Matching a target lattice parameter a in PdPbS2 (Imma) by varying the pressure

The pressure is sought at which the lattice parameter a of PdPbS2 (Imma) reaches 6.6039 Å, within 0.0020 Å. This is answered by calculations with PW91 in SIESTA. Runs are possible only at 0, 2, 4 and 8 GPa.

The first run is made at 0 GPa. It gives 6.5775 Å. Too low a value was returned by the first run. That run had been made at an extreme setting. For this reason the remaining candidates all lie on one side, and 4 GPa is taken next. The result is 6.6045 Å. The result is close enough to 6.6039 Å, and the search is complete.